Shear strain between [1-100] and [0001] as a control parameter for the minimum direct gap of InN (wurtzite)

For InN (wurtzite), the shear strain between [1-100] and [0001] is sought at which the minimum direct gap comes to 0.763 eV, with a tolerance of 0.005 eV. The runs are HSE12s calculations performed in VASP 6.6.1. The calculations were performed on structures relaxed beforehand with r2SCAN. Runs can be performed at 0, +1.5, +3 and +4.5 % and at no other settings.

At 0 %, the first calculation yields 0.820 eV. The search began at an extreme of the available settings. The value obtained there was too high, which leaves only settings on one side. Of these, +1.5 % is taken next and gives 0.797 eV. The last step went in the right direction but not far enough. The next run, at +4.5 %, further along, gives 0.729 eV. The straight line through the two most recent results meets the target at roughly +3.0 %. At +3 %, the nearest setting that can be used, the calculation gives 0.764 eV. With this result inside the tolerance, the search ends.